I wanted to find the biaxial strain in the (0001) plane at which the mean nearest-neighbour distance of MoS2 (R3m) reaches 2.4145 Å, within 0.0010 Å, using rev-vdW-DF2 calculations in Quantum ESPRESSO. Calculations can be carried out at -1.5, -0.75, 0, +0.75 and +1.5 % and at no other setting.

The first run, at 0 %, gave 2.4099 Å. The value so far is too low. Since stretching a crystal usually moves its atoms apart, I moved to +0.75 %, which gave 2.4152 Å. The result lies within the tolerance of the target, so no further runs are needed. The exact target of 2.4145 Å corresponds to roughly +0.651 %, interpolated between the runs.